## Setting the mean nearest-neighbour distance of SrCaSn2O6 (Fm-3m) by adjusting the pressure

The task is to find the pressure at which SrCaSn2O6 (Fm-3m) has a mean nearest-neighbour distance of 2.172 Å, to within 0.001 Å. The mean nearest-neighbour distance is calculated with r2SCAN in GPAW 26.7.0. The available settings are 0, 2.5, 5 and 7.5 GPa, and no other values can be run.

At 0 GPa, the first calculation gives 2.183 Å. It is known that pressure usually brings the atoms closer together. Since the value so far is too high, this points the search toward 2.5 GPa, and that setting gives 2.172 Å. That result is close enough to 2.172 Å, and the search stops after two runs.